Among 10 crystals of four elements, which one has a volume per atom of 10.3 Å³, to within 0.6 Å³? Candidates are calculated one after the other with PBE in VASP. For all candidates, the mean atomic mass is available in advance. The values are as follows.

| candidate | structure | mean atomic mass (u) |
|---|---|---|
| Pr2Mn2OsB5 | C2 | 64 |
| Na2Ta2P3Cl3 | Amm2 | 61 |
| ErFe6Co6B6 | R-3m | 48 |
| V2SeI2O | P4mm | 75 |
| Ni3PdSi2Ge2 | Pm | 60 |
| Sr2HfRuO6 | P4/mmm | 55 |
| Mn4CoSiB2 | I4/mcm | 41 |
| Al3Ga2InSb6 | C2 | 89 |
| Ag2SnPbS4 | C2/m | 84 |
| Hf3Ti6CoOs4 | P6_3/mmc | 117 |

The selection of candidates is guided by earlier results for crystals of four elements, in which a higher mean atomic mass mostly goes with a larger volume per atom.

For Pr2Mn2OsB5, the first crystal considered, the calculation gives 13.5 Å³. As the result is too high, a candidate with a lower mean atomic mass is taken next. For Sr2HfRuO6 (55 u), the calculation gives 13.4 Å³. The value lies above the target. The search therefore moves to ErFe6Co6B6, whose mean atomic mass of 48 u is lower, and obtains 9.9 Å³. This crystal is therefore the one sought, and the search ends after three runs.